The goal is a crystal with a maximum zone-centre phonon frequency without LO shift of 839.74 cm⁻¹, within 10.00 cm⁻¹, from among 12 crystals that contain tungsten. Each candidate is computed separately using PET-OMat-S in UPET.

The candidates and their known mean atomic masses are listed here.

| candidate | mean atomic mass (u) |
|---|---|
| WMo2C3 (P-6m2) | 68.6 |
| AlWC2 (P-6m2) | 58.7 |
| CoNiW2Si8 (P2/m) | 59.2 |
| Ta2PtWSi4 (Pm) | 106.6 |
| Hf2WSiO8 (Pm) | 58.1 |
| TaW2N3 (I4/mmm) | 98.4 |
| Zr2W3N5 (R-3m) | 80.4 |
| NiW (R-3m) | 121.3 |
| W2Mo2Si7Ge (P4mm) | 69.1 |
| WMoSiC (Pmm2) | 80.0 |
| Ta3V8W (R3m) | 94.5 |
| TiAl3Co3W (P-4m2) | 61.2 |

Previous results for crystals that contain tungsten relate the two properties. Those with a higher mean atomic mass mostly have a lower maximum zone-centre phonon frequency without LO shift, and this directs the choice. The first candidate is AlWC2. Its maximum zone-centre phonon frequency without LO shift comes out as 693.66 cm⁻¹. This is too low, so a crystal with a lower mean atomic mass is next: Hf2WSiO8, with 58.1 u. It gives 839.30 cm⁻¹. This is the crystal sought. The search ends after two runs.